The aim is to find the biaxial strain in the (110) plane at which the minimum direct gap of BaCaTi2O6 (P4/mmm) equals 2.23 eV to within 0.02 eV. I use r2SCAN calculations carried out with VASP. The settings available to me were 0, +1.5, +3 and +4.5 %, and I have no results in between.

The initial run at 0 % gives a value of 2.47 eV.

I began at an extreme of the setting range and obtained a value above the target. That left settings on one side only, and I continued with +3 %, which yielded 2.23 eV.

This matches the target of 2.23 eV within the tolerance, so I stopped the search after two runs.